To find which of 9 films with (010) faces came to an electron affinity of 3.172 eV, within 0.100 eV, candidates were calculated singly in the unnamed plane-wave code with PBEsol.

Below, each candidate is listed with its band gap, taken from earlier calculations.

```
candidate	crystal structure	film	band gap (eV)
KClO3(010)	P2_1/m	14.0 Å	5.095
Sc2TiSiO7(010)	Cm	4.3 Å	3.256
RuAs2(010)	Pnnm	12.3 Å	0.273
K4HfCS6(010)	Imm2	11.3 Å	1.726
AlGa2In2P5(010)	Cm	6.0 Å	0.452
In4Te3O3(010)	Cm	4.2 Å	1.474
SrSnS2(010)	P2_1/c	5.8 Å	1.498
Y2Hf2O7(010)	C2/m	9.4 Å	3.589
Ba3IrO6(010)	C2/m	6.0 Å	0.203
```

The search was guided by a trend seen earlier for films with (010) faces: where the band gap was larger, the electron affinity was mostly smaller.

1. The first candidate was RuAs2(010), whose electron affinity came out as 4.791 eV.
2. The value lay above the target, so Sc2TiSiO7(010), with a larger band gap (3.256 eV), followed. It gave 2.084 eV.
3. A straight line through the last two results put the target at a band gap of about 2.057 eV. Of the remaining candidates, K4HfCS6(010) came nearest, at 1.726 eV, and it gave 3.186 eV.

K4HfCS6(010) met the target with 3.186 eV, after three runs.